The question is this. At what biaxial strain in the (0001) plane does the band gap of MoS2 (R3m) reach 0.703 eV, within 0.005 eV? We answer it with LDA calculations in Elk. Structural relaxation was done first, with PBE+D3(BJ), not with the method used for the values here. Calculations can be run at -1.5, -0.75, 0, +0.75 and +1.5 %, and at no other setting.

The first run is at +0.75 %. It gives 0.666 eV.

This falls short of the target. One result alone does not show the direction, so the next run is at 0 %. It returns 0.684 eV.

A straight line through the last two runs reaches the target at about −0.79 %. The nearest setting available is −0.75 %. It gives 0.705 eV.

The result falls within the tolerance. No further runs are needed.